This search looks for the biaxial strain in the (0001) plane that gives NiCl2 (R-3m) a density of 3.745 g/cm³ ± 0.010 g/cm³. The runs are made with PBE+D3(BJ) in VASP. Results can be obtained at -4.5, -3, -1.5 and 0 % only.

The first run, at 0 %, gives 3.670 g/cm³. So far the value is too low. It is known that stretching a crystal usually lowers its density. This points to −1.5 % as the next setting. The result is 3.746 g/cm³.

This matches the target of 3.745 g/cm³ within the tolerance. The search stops here. Interpolated between the runs, the setting for exactly 3.745 g/cm³ is about −1.48 %.